Task: pick out, from 14 crystals that contain carbon, one with a minimum direct gap of 4.72 eV (within 0.20 eV). The minimum direct gap comes from rSCAN runs in VASP, one crystal per run.

Below is the mean nearest-neighbour distance for each candidate. These values come from earlier calculations.

| candidate | structure | mean nearest-neighbour distance (Å) |
|---|---|---|
| Be2C | antifluorite | 1.868 |
| BaC2 | I4/mmm | 1.837 |
| Tl2CO3 | P6_3/mcm | 1.821 |
| CaCO3 | R-3c | 1.501 |
| CaC2 | I4/mmm | 1.690 |
| SrC2 | I4/mmm | 1.759 |
| SiCO4 | P2_1 | 1.410 |
| Na2MgC2O6 | R-3 | 1.545 |
| Rb2PdC2 | P-3m1 | 2.165 |
| K2MgC2O6 | R-3m | 1.623 |
| Cs2PdC2 | P-3m1 | 2.237 |
| HfSiC2 | P3m1 | 1.943 |
| Zr3Si5C8 | P-4 | 1.954 |
| Ti3Si5C8 | P-4 | 1.917 |

We use a rule from earlier results for crystals that contain carbon. A larger mean nearest-neighbour distance usually comes with a smaller minimum direct gap. This guides the choice. The first candidate is HfSiC2. Its minimum direct gap comes out at 1.65 eV. A smaller mean nearest-neighbour distance should bring the value up. So we try Na2MgC2O6, at 1.545 Å. The result is 5.31 eV. Drawing a straight line through the last two results suggests a mean nearest-neighbour distance of about 1.609 Å. Next is K2MgC2O6, which comes nearest with 1.623 Å. It returns 4.77 eV. This is the crystal we were looking for.